## Controlling the mean nearest-neighbour distance of LiZnAs (half-Heusler) by biaxial strain in the (001) plane

For LiZnAs (half-Heusler), we seek the biaxial strain in the (001) plane at which the mean nearest-neighbour distance comes to 2.510 Å within 0.002 Å, using PET-OMat-S+D3(BJ) calculations in UPET. Calculations are available only at -3, -2, -1 and 0 %, so the answer must be chosen from these settings.

Starting at 0 % gives 2.536 Å. It is known that stretching a crystal usually moves its atoms apart. The present value is too high, so the search moves to -2 % and obtains 2.511 Å. The target of 2.510 Å is thereby reached within the tolerance, after two runs in total.